The question is which biaxial strain in the (100) plane gives Y2ScInN4 (C2/m) a density of 6.24 g/cm³, within a tolerance of 0.01 g/cm³. Each step is a calculation with PET-MAD-S 1.6, carried out in UPET. Because runs can only be performed at -1, 0, +1 and +2 %, the question comes down to choosing among these settings.

Starting at +1 %, the calculation returns 6.05 g/cm³.
So far the result is too low. Physics offers a guide here: stretching a crystal usually lowers its density. Following that hint, the next run uses 0 % and yields 6.14 g/cm³.
A linear estimate from the last two runs points to roughly -1.1 %, so the next run uses the nearest available setting, -1 %, and yields 6.24 g/cm³.
That falls inside the tolerance, which brings the search to a close.